Which of the crystals that contain platinum reaches the wanted transverse speed of sound

This section describes a search among 13 crystals that contain platinum for a transverse speed of sound of 2.8 km/s, within a tolerance of 0.1 km/s. Each candidate was calculated in turn with SevenNet-0 as implemented in SevenNet.

The table below lists the mean atomic mass of each candidate, which is already known.

| candidate | mean atomic mass (u) |
|---|---|
| Sc2PdPtBi2 (R3m) | 135 |
| Fe2Ni9Pt (P-3m1) | 70 |
| NbCo2Pt (P4/mmm) | 101 |
| Cu2AgPt (P2/m) | 108 |
| HfCo2PtSi4 (Pm) | 75 |
| Co6PdPtSi8 (R3) | 55 |
| Cu2AgPt (C2/m) | 108 |
| Cu2PtRh (C2/m) | 106 |
| NiPt2W (P4/mmm) | 158 |
| MnFe7Pt8 (Cmmm) | 125 |
| FePt (P4/mmm) | 125 |
| CoNi2PtSi4 (Pm) | 60 |
| MnFeCoPt (Pmmm) | 91 |

Among crystals that contain platinum, a higher mean atomic mass mostly goes with a lower transverse speed of sound, according to earlier results. This guides which candidate to try next.

A first calculation for Cu2PtRh gives 2.1 km/s. The value lies below the target. A crystal with a lower mean atomic mass is therefore next: Co6PdPtSi8, whose mean atomic mass is 55 u. It gives 2.8 km/s. The search is complete: this is the crystal being looked for.